For ZrMo2O8 (P-3m1), we look for the biaxial strain in the (0001) plane at which the density comes to 3.836 g/cm³ within 0.003 g/cm³. All runs use PBE+D3(BJ) and are done in GPAW 26.7.0. Runs can be done at -1.5, -0.75, 0, +0.75 and +1.5 %, but not at any setting in between or beyond.

We start at 0 % and get 3.867 g/cm³. That is too high, and one run does not show which way to go, so a second run is made at +1.5 %. It gives 3.958 g/cm³.

A linear estimate from the last two runs points to about -0.51 %. We use -0.75 %, the nearest setting we can run, and obtain 3.844 g/cm³. That moved in the right direction without getting there, so we go on to -1.5 % and get 3.831 g/cm³. We stop here without a hit. The results for -1.5 % and -0.75 % bracket 3.836 g/cm³, and no setting lies between these two. Neither is within the tolerance. The closer one is -1.5 %, giving 3.831 g/cm³, and a straight-line estimate puts the target at about -1.21 %.

The following table gathers the runs above, listed in the sequence in which they were performed.

| strain (%) | density (g/cm³) |
|---|---|
| 0 | 3.867 |
| 1.5 | 3.958 |
| -0.75 | 3.844 |
| -1.5 | 3.831 |